Search among crystals that contain scandium for a crystal with a given volume per atom

Which of 12 crystals that contain scandium has a volume per atom of 12.0 Å³, within 0.7 Å³? I calculate the volume per atom candidate by candidate with r2SCAN+rVV10 in VASP. Known beforehand is the mean atomic mass of each candidate, as listed here:

| candidate | mean atomic mass (u) |
|---|---|
| Sc2PbB2O7 (R32) | 35.89 |
| YSc2InN4 (P2/m) | 43.71 |
| Sc3GaN4 (Cmmm) | 32.58 |
| MgSc2O4 (I4/mmm) | 25.46 |
| ScBiO3 (R3c) | 60.39 |
| ScGe3BiTe6 (R3m) | 112.49 |
| ScAsTeSe2 (R3m) | 81.08 |
| ScGe2SbTe5 (P3m1) | 105.55 |
| YScAlN3 (P3m1) | 33.81 |
| ScHfAl (P4/nmm) | 83.48 |
| ScGaN2 (R3m) | 35.67 |
| ScS (rock salt) | 38.51 |

In earlier results for crystals that contain scandium, the ones with a higher mean atomic mass have mostly shown a larger volume per atom. This guides which candidate I try next. My first calculation is for Sc3GaN4. It gives 11.0 Å³. The last value is too low. I continue with Sc2PbB2O7, whose mean atomic mass of 35.89 u is higher, and get 16.6 Å³. Since the result exceeds the target, I choose YScAlN3, with a lower mean atomic mass of 33.81 u. It yields 11.4 Å³. With this crystal the target is met, and I end the search after three runs.